## How the density of HfPtSi (half-Heusler) responds to biaxial strain in the (001) plane

At which biaxial strain in the (001) plane does HfPtSi (half-Heusler) have a density of 12.33 g/cm³, to within 0.02 g/cm³? We address this with AM05+SOC calculations in VASP 6.6.1. Calculations could be carried out at -1.2, 0, +1.2 and +2.4 % and at no other settings.

We begin at 0 %. The result is 12.21 g/cm³. The result so far is too low. It is known that stretching a crystal usually lowers its density. The next run therefore uses -1.2 %. It gives 12.34 g/cm³. This is close enough to the target value of 12.33 g/cm³. The search therefore ends.